**Matching a wanted volume per atom for InCuSe2 (I-42d) by adjusting the biaxial strain in the (110) plane**

The task is to find the biaxial strain in the (110) plane that puts the volume per atom of InCuSe2 (I-42d) at 25.784 Å³, with a tolerance of 0.020 Å³. We calculate with PBE, using VASP 6.6.1. The available settings are -0.5, 0, +0.5 and +1 %. There are no runs at any other setting.

We start at 0 %. That gives 25.473 Å³.

Current value: too low. The physics says that stretching a crystal usually gives it more volume, so the next setting is +1 %, and it yields 25.772 Å³. That is within the tolerance, so the search stops here.